Calculations with PBE in CP2K are used to find the pressure at which Li2TaNbO6 (R-3) has a minimum direct gap of 3.145 eV, within 0.005 eV. A prior relaxation with PBEsol provided the crystal structures for these calculations. Runs are available only at the following settings: 0, 2, 4, 6 and 8 GPa.

The initial run is made at 0 GPa and gives 3.086 eV. Only settings on one side of the first run remain, since that run sat at the end of the range and fell below the target. Running 4 GPa gives 3.142 eV. This value is close enough to the target, and the search stops here.